### Finding the right share of Te replaced by Se for a chosen band gap in WTe2 (single layer)

We set out to find which share of Te replaced by Se gives WTe2 (single layer) a band gap of 1.64 eV, within 0.03 eV, by calculating with HSE06+D3(BJ)-ATM in the unnamed plane-wave code. The crystal structures had already been relaxed with PBEsol before these calculations were made. The choice is limited, as the calculations can be carried out only at 0, 16.7, 66.7, 83.3 and 100 %.

Starting at 83.3 %, we obtain 2.01 eV. That is too high, and a single run does not show which way to go, so a second is made at 100 %. It gives 2.19 eV. A straight line through the last two runs reaches the target at about 49 %. The nearest available setting is 66.7 %, which gives 1.94 eV.

The linear estimate from the two latest runs is about 27 %. Running at 16.7 %, the nearest possible setting, gives 1.76 eV. The change was in the right direction, though too small. Pushing on to 0 % gives 1.66 eV. The result is within the tolerance, so the search finishes after five runs.

The table that follows brings together every run mentioned so far, in the order in which it was made.

```json
[
  {"share replaced (%)": 83.3, "band gap (eV)": 2.01},
  {"share replaced (%)": 100, "band gap (eV)": 2.19},
  {"share replaced (%)": 66.7, "band gap (eV)": 1.94},
  {"share replaced (%)": 16.7, "band gap (eV)": 1.76},
  {"share replaced (%)": 0, "band gap (eV)": 1.66}
]
```